The aim is to find the strain along [001] under uniaxial stress at which the density of SrMnSbF (P4/nmm) reaches 5.611 g/cm³, within 0.006 g/cm³. This is determined by calculations with PBEsol in VASP 6.6.1. Calculations are available only at the following settings: -3, -1.5, 0, +1.5 and +3 %.

Run 1 is made at 0 % and gives 5.671 g/cm³. It is known that stretching a crystal usually lowers its density. As the value was too high, the search moved to +3 %, and the result was 5.609 g/cm³.

The deviation from the target is within the tolerance. The search therefore ends. An interpolation between runs places exactly 5.611 g/cm³ at about +2.90 %.